This search covered 11 crystals of space group R-3m and sought a density of 3.2 g/cm³, within 0.5 g/cm³. Each candidate was calculated individually with AM05 using SIESTA.

The following table contains the mean atomic mass of all candidates, which was known in advance.

```
candidate  mean atomic mass (u)
Mg3ZnO4                    25.3
K6SeC                      40.7
Na6SeC                     28.6
Cs2O                       93.9
YGaN2                      46.7
AgAu                      152.4
CoAu                      128.0
Y2Al3N5                    32.9
Li6SeC                     16.6
AgAu3O2                   121.8
ZnPbSe2                   107.6
```

Earlier results for crystals of space group R-3m showed that those with a higher mean atomic mass mostly had a higher density. This trend guided the choice of candidates.

1. First, 15.1 g/cm³ was obtained for CoAu.
2. As the result was too high, Mg3ZnO4 followed, with a lower mean atomic mass of 25.3 u. It gave 4.4 g/cm³.
3. The result exceeded the target, so a candidate with a lower mean atomic mass was calculated next. For Li6SeC, with 16.6 u, the result was 2.3 g/cm³.

The interval from 16.6 u to 25.3 u in mean atomic mass was indicated by the results and the search rule as the location of the wanted crystal. No untried candidate lay within it, so the search was closed. The closest computed value was that of Li6SeC, 2.3 g/cm³.